Among 11 crystals that contain arsenic, we search for one whose effective hole mass equals 0.494 mₑ to within 0.020 mₑ. Each candidate is calculated in turn with rVV10 in the unnamed code. Earlier calculations provide the minimum direct gap for all of the candidates, summarised in the table that follows.

\begin{tabular}{lrr}
\hline
candidate & structure & minimum direct gap (eV) \\
\hline
BiSbAs2O8 & Pm & 3.093 \\
Ga2B2AsN3 & Pmm2 & 1.116 \\
GaAsP2Se6 & R3 & 0.826 \\
ScPbAsI2 & P-6m2 & 0.842 \\
LuPbAsI2 & P-6m2 & 0.811 \\
AlBAs2 & Amm2 & 0.746 \\
Ge2As2Te5 & P-3m1 & 0.412 \\
AlB5As6 & P-62m & 0.628 \\
GeAs2Te2S2 & R3m & 0.432 \\
B6AsN5 & R32 & 1.650 \\
AsSe2 & C2 & 0.802 \\
\hline
\end{tabular}

Among crystals that contain arsenic, a larger minimum direct gap has mostly gone together with a larger effective hole mass in earlier results, and the search makes use of this.

Starting with AlBAs2, we obtain an effective hole mass of 0.714 mₑ. As the value is too high, the next candidate should have a smaller minimum direct gap. For GeAs2Te2S2, with 0.432 eV, the calculation gives 0.499 mₑ. The search thus ends with this crystal, which matches the target of 0.494 mₑ within the tolerance. In total it took two runs.